# Finding the strain along [001] under uniaxial stress that gives ZrHfO4 (P-4m2) a chosen volume per atom

Using PBE in VASP, we determine the strain along [001] under uniaxial stress at which ZrHfO4 (P-4m2) attains a volume per atom of 11.39 Å³, to within 0.01 Å³. We compute this quantity only at -1.5, -1, -0.5 and 0 %.

Starting at -1 %, we obtain a value of 11.29 Å³. The value so far is too low. Since stretching a crystal usually gives it more volume, the next run uses -0.5 %, which gives 11.34 Å³. A straight line through the last two runs reaches the target at about 0.00 %. The nearest available setting, 0 %, gives 11.38 Å³. This meets the target: 0 % gives 11.38 Å³.